At what pressure does the maximum atomic spin moment of BaMnSbF (P4/nmm) come to 4.11 μB, within 0.01 μB? Calculations with PBEsol in CP2K provide the answer. All structures had first been relaxed using r2SCAN. I could run the calculations only at the following settings: 0, 2, 4 and 8 GPa.

My first calculation was made at 0 GPa and gave 4.33 μB.

Since the first result, taken at the outermost setting, was too high, only one direction was left to explore. The next run used 4 GPa and returned 4.22 μB.

The last two runs, joined by a straight line, point to about 8.0 GPa. I therefore calculated at 8 GPa and obtained 4.12 μB.

Since this value lies within the tolerance, no further runs were needed, and the search took three runs in total.